### Choice of strain along [0001] under uniaxial stress to reach a specified Fermi velocity for NbMoCN (P3m1)

Using VASP with LAK, a series of runs is made to locate the strain along [0001] under uniaxial stress at which the Fermi velocity of NbMoCN (P3m1) matches 3.688 ×10⁵ m/s to within 0.006 ×10⁵ m/s. Note on method: the structures were relaxed with r2SCAN ahead of, and independently of, the calculations reported here. Runs may be carried out at 0, +0.5, +1 and +1.5 %, and at no other settings.

Run one is made at 0 % and gives 3.773 ×10⁵ m/s.

Next is +0.5 %, which gives 3.730 ×10⁵ m/s. It was chosen because the first run, at an extreme of the range, gave a value above the target, so only one side of the range was left to search.

A straight line through the last two runs reaches the target at about +0.99 %. The nearest available setting is +1 %, which gives 3.692 ×10⁵ m/s.

This is within tolerance of the target, so the search ends here.